Which share of Be replaced by Ru gives TiBe (CsCl type) a bulk modulus of 142.5 GPa, within 5.0 GPa? Calculations with PBEsol, carried out in VASP 6.6.1, settle this. The accessible settings are limited to 0, 25, 50, 75 and 100 %.

At 50 %, the first calculation gives 178.9 GPa. The value so far exceeds the target. To find the direction, a second run is made at 75 %, which gives 207.3 GPa. A linear estimate from the last two results points to about 18 %. The closest setting that can be used is 25 %. It yields 154.0 GPa. The direction was correct, but the step was too short. The search continues at 0 %, which yields 130.7 GPa. Between 0 % and 25 % there is no further setting to try. The target of 142.5 GPa lies between their results, yet both miss the tolerance. The nearer result, 154.0 GPa, belongs to 25 %. A linear estimate puts the crossing at about 13 %.